Finding the biaxial strain in the (0001) plane at which Si7SnC8 (R3m) has the desired mean nearest-neighbour distance

This search concerns Si7SnC8 (R3m): which biaxial strain in the (0001) plane brings its mean nearest-neighbour distance to 1.892 Å, within 0.001 Å? Each run is a calculation with PET-MAD-S 1.6 in UPET 0.3.1. The runs are restricted to the settings -1, 0, +1 and +2 %. Intermediate values cannot be computed.

The initial run at 0 % gives a value of 1.895 Å. It is known that stretching a crystal usually moves its atoms apart. With the current value too high, this points to −1 % as the next setting, which gives 1.892 Å. This is within the tolerance, and the search ends here.